For ReMoSe4 (P-6m2), the pressure is varied until the volume per atom reaches 19.349 Å³ within 0.100 Å³. Each run is an r2SCAN+D3(BJ) calculation in VASP. At present, the runs are limited to 0, 1.5, 3, 4.5 and 6 GPa.

At 0 GPa, the starting run gives 20.495 Å³. The value so far is too high. Since pressure lowers the volume per atom, the next run uses 3 GPa, which gives 19.281 Å³. The run at 3 GPa meets the target with 19.281 Å³. In total, two runs were needed. For exactly 19.349 Å³, interpolation between the runs gives a setting of about 2.83 GPa.